Finding the share of Ga replaced by Al that gives LiGaO2 (P4/mmm) a chosen volume per atom

Here the task is to find the share of Ga replaced by Al that brings the volume per atom of LiGaO2 (P4/mmm) to 8.099 Å³, with a tolerance of 0.040 Å³. The runs are done with PBEsol in VASP. My calculations are limited to the following settings: 0, 33.3, 66.7 and 100 %.

At 66.7 % I obtain 7.803 Å³. Too low, then. I do not yet know which way to move, so I try 100 %, which gives 7.516 Å³.

Drawing a straight line through the last two results, I expect the target near 32 %. I take the closest available setting, 33.3 %, and get 8.084 Å³. The result lies within the tolerance of the target, so I am done after three runs.

For reference, here are all of these runs in the order I carried them out.

| share replaced (%) | volume per atom (Å³) |
|---|---|
| 66.7 | 7.803 |
| 100 | 7.516 |
| 33.3 | 8.084 |